Our task is to find the strain along [001] under uniaxial stress at which Au2P3 (C2/m) has a volume per atom of 19.35 Å³, within 0.01 Å³. We shall do this by running r2SCAN calculations in VASP. Only the following settings are available for the runs: 0, +1.5, +3 and +4.5 %.

At 0 %, the first run comes out at 19.16 Å³. At the moment the value is too low. It helps to recall that stretching a crystal usually gives it more volume. Following this, we choose +1.5 %, and the result is 19.25 Å³. A linear estimate from the last two runs points to about +3.2 %. The nearest setting we can use is +3 %, and it gives 19.35 Å³. That is close enough to the target of 19.35 Å³, and we can stop.